## Selecting from crystals of space group R-3c by Debye temperature

From a set of 12 crystals of space group R-3c, a crystal with a Debye temperature of 315 K, within 20 K, is to be found. For this, MACE-MPA-0 calculations in MACE 0.3.16 are carried out on one candidate after another. For each candidate, the volume per atom has already been calculated. The values are as follows.

| candidate | volume per atom (Å³) |
|---|---|
| V2O3 | 10.65 |
| Cu5Mo | 12.67 |
| Al2O3 | 8.74 |
| In2O3 | 13.24 |
| Ga2O3 | 9.96 |
| Sc2O3 | 11.95 |
| AlInS3 | 19.69 |
| AlInSe3 | 23.48 |
| Cs6I4O | 51.53 |
| ZnSiO3 | 11.22 |
| MgCO3 | 9.66 |
| CrMo2N3 | 9.44 |

Among crystals of space group R-3c, earlier results indicate that a larger volume per atom mostly goes with a lower Debye temperature. The search uses this as a guide.

Beginning with In2O3, the calculation yields a Debye temperature of 421 K. Because the result lies above the target, the choice falls on a crystal with a larger volume per atom, namely AlInS3 (19.69 Å³). The calculated value is 304 K. This lies within the tolerance, and the crystal is accordingly the one being looked for.